This section determines the thickness of a film with (10-10) faces at which the band gap of BP (wurtzite) reaches 0.53 eV, within 0.01 eV, using PBEsol calculations in SIESTA. A relaxation with r2SCAN preceded these calculations and supplied the crystal structures. Calculations are available only at the settings 8.3, 11, 13.8 and 16.5 Å.

Starting at 13.8 Å, the calculation returns 0.47 eV.

As the value falls short of the target and the direction of change is not yet known, a further run at 8.3 Å is made. It yields 0.69 eV.

As 8.3 Å and 13.8 Å give results on either side of the target, the next setting is 11 Å. It yields 0.53 eV.

The result therefore matches the target of 0.53 eV within the tolerance, and no further runs are needed.

The runs are summarized below in the sequence in which they were made.

| thickness (Å) | band gap (eV) |
|---|---|
| 13.8 | 0.47 |
| 8.3 | 0.69 |
| 11 | 0.53 |